## Screening crystals that contain phosphorus for a target effective electron mass

Target: an effective electron mass of 0.497 mₑ, within 0.020 mₑ, among 9 crystals that contain phosphorus. Each candidate is calculated in turn using PBE in VASP 6.6.1.

The table sets out the band gap of every candidate, as known from earlier calculations.

```
candidate,band gap (eV)
Al3InP4 (R3m),1.23
Al6As3P2N (P31m),0.70
Ga5AsP4 (R3m),1.10
Na3PH6O7 (R3),4.58
Al7Sb4P3 (Imm2),0.73
AlIn3As2P2 (Amm2),0.40
Ga5As4P (R3m),0.37
K3PS4 (I-42m),2.56
Al3GaSb2P2 (P-4m2),0.79
```

In crystals that contain phosphorus, as earlier results show, a larger effective electron mass mostly accompanies a larger band gap. The search uses this as a guide.

The search starts with AlIn3As2P2, which gives 0.038 mₑ.

Too low, so the search moves to a larger band gap and takes Na3PH6O7, with 4.58 eV. The result is 0.480 mₑ.

The search ends with this crystal, which meets the target after two runs.